Worked example: which pressure yields the wanted lattice parameter a for ScTaO4 (P-4m2)

We want the pressure at which ScTaO4 (P-4m2) has a lattice parameter a of 3.472 Å. A deviation of up to 0.002 Å is acceptable. The calculations use PBEsol in ABINIT. The allowed settings are 0, 3, 6 and 9 GPa, and no others.

We begin at 0 GPa. The result is 3.484 Å. We have a value that is too high. It is known that pressure usually shortens the lattice parameters. That points the search toward 3 GPa. With 3 GPa we obtain 3.472 Å. This lies within the tolerance, so we are done.